Using PBEsol in VASP, we will search for the strain along [100] under uniaxial stress at which the minimum direct gap of YAl2GaN4 (C2/m) comes to 2.004 eV, allowing a deviation of 0.006 eV. Before you choose, check which settings are available. The calculations exist only for -1, -0.5, 0, +0.5 and +1 %.

Starting at 0 %, the result is 1.952 eV.
The value is too low. To learn which way to move, we need a second point, so we run at +0.5 % and get 1.920 eV.
From the last two runs, a linear estimate puts the target at roughly −0.81 %. We take −1 %, the nearest available setting, and obtain 2.015 eV.
Since the results at −1 % and 0 % fall on either side of the target, −0.5 % is a sensible next step. It gives 1.984 eV.
The search ends without a match. The target of 2.004 eV lies between the results for −1 % and −0.5 %, which are neighbouring settings, but neither result is within the tolerance. The closer one is −1 %, with 2.015 eV. A straight line between the two results reaches the target at about −0.82 %.